Here, 11 crystals that contain silicon are candidates. One of them should have a band gap of 4.884 eV, within 0.200 eV. The candidates are calculated one by one with RPBE, using Quantum ESPRESSO. Relaxation of the structures was done beforehand, with PBE.

The candidates are listed below, with their known mean atomic mass.

| candidate | structure | mean atomic mass (u) |
|---|---|---|
| SiO2 | P4_12_12 | 20.0 |
| SiO2 | P3_121 | 20.0 |
| Si3SnO8 | P3m1 | 27.6 |
| ZrTi2MoSi4 | Pm | 49.4 |
| SiO2 | C2 | 20.0 |
| HfSiC2 | R3m | 57.6 |
| AuSi2Pb2 | Aea2 | 133.5 |
| ZrHfTiSiO8 | I-4m2 | 39.5 |
| Zr2VPd3Si3 | Amm2 | 70.8 |
| TiSi2 | Fddd | 34.7 |
| MgSiO3 | C2/c | 20.1 |

Earlier results for crystals that contain silicon show that those with a higher mean atomic mass mostly have a smaller band gap. This is used to guide the choice.

The first candidate is SiO2 (P3_121). Its band gap comes out as 5.955 eV. This is too high. So a crystal with a higher mean atomic mass is taken next: TiSi2, with 34.7 u. It gives 0.000 eV. The last two results are joined by a straight line. It meets the target near a mean atomic mass of 22.6 u. So MgSiO3 is taken, at 20.1 u, and gives 4.830 eV. With this crystal, the search is complete after three runs.